We want to find, among 11 crystals that contain oxygen, a crystal whose formation energy is -2.102 eV/atom, allowing 0.030 eV/atom. The formation energy is calculated for one candidate after another with r2SCAN+D4 in the unnamed code. Each candidate's mean atomic mass is known in advance. Here they are.

| candidate | structure | mean atomic mass (u) |
|---|---|---|
| Li2O2 | P6_3/mmc | 11 |
| Nb2O5 | C2/c | 38 |
| CaO | CsCl type | 28 |
| PbZrO3 | Pm-3m | 69 |
| V2O5 | C2/m | 26 |
| V2O5 | P2_1/m | 26 |
| PbZrO3 | Amm2 | 69 |
| Na2MoO4 | spinel | 29 |
| Na2CrO4 | Cmcm | 23 |
| ZnWO4 | P2/c | 52 |
| V2O5 | Pmmn | 26 |

We are guided by earlier results for crystals that contain oxygen, in which those with a higher mean atomic mass mostly show a lower formation energy.

Our first choice is Na2MoO4. The result is -2.261 eV/atom. The value falls short, so we go to Na2CrO4, whose mean atomic mass of 23 u is lower. We obtain -2.091 eV/atom. With this crystal the target of -2.102 eV/atom is met, and the search ends after two runs.